## Finding a crystal with a given electron affinity among films with (11-20) faces

Our task is to find a crystal. It should have an electron affinity of 2.092 eV, within 0.090 eV. The candidates are 14 films with (11-20) faces, and we calculate them one by one with PBEsol in VASP 6.6.1. All structures had been relaxed in advance. That relaxation used PBE, a different method. Before we start, let us look at what is known. Earlier calculations provide the band gap of each candidate. The table lists them.

```
candidate         crystal structure                    film  band gap (eV)
Zn3TeSeS(11-20)                P3m1                   4.1 Å          2.511
Cd2TeSe(11-20)                 P3m1                  11.3 Å          1.181
ScZnInO4(11-20)                 R3m                   8.6 Å          1.713
ZnS(11-20)                      R3m                   7.7 Å          2.485
AlInSbAs(11-20)                 R3m                   6.5 Å          0.208
GaInSbAs(11-20)                P3m1                   6.6 Å          0.719
AlInO3(11-20)                   R3c                  10.4 Å          1.702
InN(11-20)                 wurtzite                   5.3 Å          0.348
ZnCdSeS(11-20)                 P3m1                   6.1 Å          1.970
BaCd2TeC(11-20)                P3m1                   8.8 Å          0.650
YAl6In2N9(11-20)                  –  10 Å, Y at the surface          1.436
SiGe5(11-20)                   P3m1         8.1 Å, H-capped          0.979
LuF3(11-20)                   P-3m1                   7.7 Å          6.641
LiScS2(11-20)                  R-3m                   3.7 Å          2.850
```

Earlier work on films with (11-20) faces gives us a hint. If the band gap is larger, the electron affinity is mostly smaller. We follow this hint when choosing.

The search starts at ZnCdSeS(11-20). There the electron affinity is 3.999 eV. This result is too high. So we pick a crystal with a larger band gap. We choose LuF3(11-20), whose band gap is 6.641 eV. It gives 2.114 eV. This is the crystal we were looking for. The search stops here.